This part of the data set asks at which pressure the minimum direct gap of ScAlN2 (P3m1) reaches 3.268 eV, within 0.008 eV. The answer comes from calculations with PBE in SIESTA. The settings covered by the runs are 0, 3, 6 and 9 GPa. No other settings can be checked with this data.

The search starts at 0 GPa, where the result is 3.226 eV.

The search started at one end of the available settings. That first value is too low, so the remaining candidates all lie on one side, and 3 GPa comes next. Its result is 3.268 eV.

Since this falls within the tolerance, the search is complete.